## Determination of the biaxial strain in the (001) plane at which LiGeBO4 (I-4) attains a specified mean nearest-neighbour distance

At which biaxial strain in the (001) plane does the mean nearest-neighbour distance of LiGeBO4 (I-4) come to 1.5914 Å, to within 0.0009 Å? This is answered here by r2SCAN+D3(BJ) calculations using the unnamed code. Runs are limited to the following settings: -2.4, -1.2, 0, +1.2 and +2.4 %.

Starting at 0 %, the calculation yields 1.5826 Å. Because stretching a crystal usually moves its atoms apart, a value that is too low indicates on which side the search should continue. Accordingly, +1.2 % is tried next, and 1.5871 Å is obtained. From a straight line through the two latest points, the target is expected at about +2.3 %. A run at +2.4 %, the nearest possible setting, gives 1.5918 Å. Agreement with the target within the tolerance is reached, and the search is closed, three runs having been made.